Here the pressure serves as the setting to be tuned. The goal is a minimum direct gap of 1.13 eV for BaSnO3 (cubic perovskite), within 0.04 eV, as calculated with PBE in the unnamed plane-wave code. The available runs cover the settings -2, -1, 0, 0.9, 2.1, 4.5, 9, 15, 22.5 and 30 GPa. No other setting can be run.

The initial setting is -2 GPa. It gives 0.79 eV. The first run was made at an extreme setting. Its result was too low. This left only the settings on one side as candidates. The next choice was -1 GPa, which gave 0.88 eV.

A straight line through the last two runs reaches the target at about 1.78 GPa. The nearest available setting is 2.1 GPa, which gives 1.15 eV. This result lies within the tolerance, so the search ends here.